The aim here is to find the biaxial strain in the (0001) plane at which the strain normal to the plane of VMoN2 (P-3m1) reaches 0.7 % within 0.1 %, using PBEsol calculations in the unnamed plane-wave code. Runs are available at -3, -1.5, +1.5 and +3 % and at no other settings, which means the setting in question can only be one of these.

The first run, at +3 %, gives -1.4 %. It is known that a crystal that is stretched in a plane usually gets thinner across it. With the current value too low, this pointed the search toward -1.5 %, and the run there gave 0.7 %. This satisfies the tolerance, and the search is complete.